This search looks for the pressure that brings the entropy at 298 K of Ti (P6/mmm) to 27.84 J/(K·mol of atoms) within 0.10 J/(K·mol of atoms). All runs use PBEsol in VASP. At present, the calculations can be carried out at 0, 3, 6 and 12 GPa only.

The first run, at 0 GPa, gives 30.08 J/(K·mol of atoms). Starting from an end setting gave a result that is too high. The search therefore proceeds in the one direction left open, to 3 GPa, where the result is 29.39 J/(K·mol of atoms). From the last two runs, a straight line puts the target at about 9.7 GPa. Closest to that is 12 GPa, with a result of 27.77 J/(K·mol of atoms). The search is complete after three runs, since the value meets the tolerance.

Listed here, in the order they were made, are all the runs covered in this report.

| pressure (GPa) | entropy at 298 K (J/(K·mol of atoms)) |
|---|---|
| 0 | 30.08 |
| 3 | 29.39 |
| 12 | 27.77 |